Using VASP 6.6.1 and AM05, we sought the biaxial strain in the (0001) plane at which the in-plane stress of MnB2 (P6/mmm) comes to 17.501 GPa, with a tolerance of 2.000 GPa. The possible settings are -3, -1.5, +1.5 and +3 %, and no others.

The run at -3 % comes first and gives -19.358 GPa. The current value is too low. More stretching needs more tensile stress, so +1.5 % is the next choice, and it gives 9.265 GPa. From a straight line through the last two runs, the estimate is +2.8 %. The run at +3 %, nearest to it, gives 17.862 GPa. That is within tolerance, so no further run is needed. The search took three runs.